Calculations with LDA, carried out in CP2K, are used to find the thickness of a film with (11-20) faces at which AgBr (wurtzite) has a surface energy of 0.215 J/m², to within 0.006 J/m². At settings other than 4.4, 8.7, 13.1 and 17.4 Å, no runs could be done.

The calculation at 8.7 Å serves as a starting point and gives 0.114 J/m². The value lies below the target. To establish the direction of change, a further run is made at 17.4 Å, which yields 0.091 J/m². The last step went in the wrong direction. The next run is therefore at 4.4 Å, on the other side, and gives 0.217 J/m². Since this value satisfies the tolerance, the search terminates after three runs.